To find the strain along [100] under uniaxial stress at which BaZr3Pb2O9 (Amm2) attains a mean nearest-neighbour distance of 2.1419 Å, within 0.0005 Å, we performed a series of PET-OMAD-S calculations with UPET. Since runs are possible only at 0, +1, +2 and +3 %, the answer is restricted to these values.

Starting at 0 %, we obtain 2.1378 Å. It is known that stretching a crystal usually moves its atoms apart. As the current result was too low, this pointed to +2 % as the next setting, and the run there gave 2.1454 Å. The straight line defined by the last two results crosses the target at approximately +1.1 %, so the next run was made at +1 %, the nearest available setting. It yields 2.1420 Å. The result is thus within the tolerance, and the search concluded after three runs in total.

The following table reports each of these runs in turn, following the order in which they were performed.

| strain (%) | mean nearest-neighbour distance (Å) |
|---|---|
| 0 | 2.1378 |
| 2 | 2.1454 |
| 1 | 2.1420 |